Biaxial strain in the (10-10) plane and the minimum direct gap of Al3InO6 (R3)

The aim is to find the biaxial strain in the (10-10) plane at which the minimum direct gap of Al3InO6 (R3) reaches 3.499 eV, within 0.010 eV. This is determined by calculations with PBE in VASP 6.6.1. Runs are restricted to the settings -1.5, -0.75, 0, +0.75 and +1.5 %.

A first calculation at 0 % gives a value of 3.580 eV.

This value is too high, and a single run does not show which way to go. A second run is therefore made at +1.5 %, giving 3.418 eV.

The straight line through the two most recent points crosses the target at about +0.75 %. A run at +0.75 %, the nearest available setting, gives 3.504 eV.

This result lies within the tolerance, and the search ended.